Crystals of space group C2/m: selection by volume per atom

The search covers 10 crystals of space group C2/m and seeks a volume per atom of 7.6 Å³, within 0.4 Å³. Each step is one rVV10 calculation in the unnamed plane-wave code.

For all candidates, the mean atomic mass is already available:

| candidate | mean atomic mass (u) |
|---|---|
| SnBiSbTe4 | 137.1 |
| BiSbS3 | 85.4 |
| NiH2O2 | 18.5 |
| ZrSn2Se2S4 | 68.3 |
| BiSbSe3 | 113.5 |
| GeSnSb4Se8 | 93.6 |
| BiSbTe3 | 142.7 |
| GaTe | 98.7 |
| AsPTe3 | 97.7 |
| MnCoBr2Cl2 | 57.4 |

For crystals of space group C2/m, a higher mean atomic mass has mostly gone with a larger volume per atom in earlier results, and the choice follows this.

First candidate: BiSbTe3, with 35.1 Å³. The result is above the target. A lower mean atomic mass is needed, so NiH2O2 (18.5 u) comes next and gives 7.9 Å³. This is the crystal sought, and the search stops here after two runs.